Screening films with (11-20) faces for a target ionisation energy

This memo reports a search among 9 films with (11-20) faces for one with an ionisation energy of 5.6 eV, to within 0.1 eV. Candidates are calculated one after another with LDA using GPAW 26.7.0. Structures used here had been relaxed beforehand with r2SCAN. Earlier calculations give the band gap for every candidate, as listed below.

| candidate | crystal structure | film | band gap (eV) |
|---|---|---|---|
| CdSiTeC(11-20) | R3m | 5.8 Å | 0.69 |
| Si3Sn(11-20) | P3m1 | 10.0 Å, H-capped | 1.05 |
| Ga2InSbAs2(11-20) | P3m1 | 4.3 Å | 1.33 |
| Al2AsP(11-20) | R3m | 5.9 Å | 0.35 |
| RbAsF6(11-20) | R-3 | 11.4 Å | 5.26 |
| MgZn2Te3(11-20) | P3m1 | 4.4 Å | 2.44 |
| Ga3AlAs4(11-20) | P3m1 | 8.0 Å | 1.45 |
| YTlS2(11-20) | R-3m | 7.9 Å | 1.77 |
| GaAlAs2(11-20) | P3m1 | 4.0 Å | 1.88 |

Earlier results for films with (11-20) faces show that those with a larger band gap mostly have a higher ionisation energy. This guides the choice of candidates.

The first candidate is Si3Sn(11-20), and its ionisation energy comes out as 4.7 eV.

With the result too low, the search moves to GaAlAs2(11-20), whose band gap is 1.88 eV, a larger value. It yields 5.7 eV.

Since this crystal fits, the search stops after two runs.